I was looking for one among 9 crystals that contain zinc with a Debye temperature of 482.15 K, to within 9.00 K. Each candidate was calculated in turn in MACE using MACE-MPA-0.

I already had the mean atomic mass for all candidates:

| candidate | structure | mean atomic mass (u) |
|---|---|---|
| K4ZnCd3O6 | P1 | 47 |
| HfZn2GeO6 | R3 | 48 |
| Mg2ZnGeO4 | P4/mmm | 31 |
| MgZn4CuO6 | P3m1 | 37 |
| ZnTe | rock salt | 96 |
| Mg2Zn3Se5 | R3m | 64 |
| Li4ZnGaAg2 | R3m | 47 |
| SrCaZn5Ni5 | Cmm2 | 62 |
| MgZnSn2O6 | Cm | 42 |

For crystals that contain zinc, a higher mean atomic mass had mostly gone with a lower Debye temperature in earlier results. I chose candidates with that in mind.

I started with K4ZnCd3O6, which gave 270.39 K. Since the value was too low, I went for Mg2ZnGeO4, with a lower mean atomic mass of 31 u. It came out at 488.17 K. Since that was close enough to 482.15 K, this crystal was the one sought.